For NiSi2 (fluorite), we search for the biaxial strain in the (001) plane that gives a minimum optical phonon frequency of 257.3 cm⁻¹, within 0.6 cm⁻¹. Each run uses MACE-MPA-0 in MACE 0.3.16. The workflow accepts only -0.75, 0, +0.75 and +1.5 % as settings, so the answer has to come from this list.

Our first run uses 0 % and returns 262.5 cm⁻¹. Since the value is too high and one point gives no direction, we add a run at -0.75 %, which yields 262.9 cm⁻¹.

We move away from the target, so the next run goes the other way, to +0.75 %, and yields 257.1 cm⁻¹. The result falls within the tolerance, and we stop after three runs. Exactly 257.3 cm⁻¹ would come at about +0.722 %, by interpolation between the runs.